### Finding the share of Au replaced by Cu at which Au5Sn (R32) reaches a target volume per atom

We seek the share of Au replaced by Cu at which the volume per atom of Au5Sn (R32) reaches 17.4 Å³ within 0.2 Å³, using calculations with LDA in the unnamed code. The accessible settings are limited to 0, 60, 80 and 100 %.

We start at 60 %, which gives 14.6 Å³. This falls short of the target, and a single point does not show which way to move. A run at 100 % gives 12.5 Å³. A straight line through the last two runs reaches the target at about 7 %. The nearest available setting, 0 %, gives 17.4 Å³. This is within tolerance of the target, and the search ends.